For SiC (zinc blende), we search for the strain along [110] under uniaxial stress that gives a maximum zone-centre phonon frequency without LO shift of 888.2 cm⁻¹ within 1.0 cm⁻¹. The calculations use Vashishta in LAMMPS. Calculations are possible at -3, -1.5, 0, +1.5 and +3 % and at no intermediate or further settings.

Our first run uses -3 % and returns 937.7 cm⁻¹. A first result above the target at the outermost setting leaves only one direction open. The search therefore turns to -1.5 % and finds 917.0 cm⁻¹. A straight line through the last two runs reaches the target at about +0.6 %. The nearest available setting is 0 %, and it gives 892.4 cm⁻¹. The last step goes the right way but not far enough, so we continue to +3 % and obtain 885.4 cm⁻¹. From a linear estimate through the last two runs, the target lies at about +1.8 %. The closest setting we can use is +1.5 %, which gives 888.8 cm⁻¹. The value falls within the tolerance, and the search concludes here.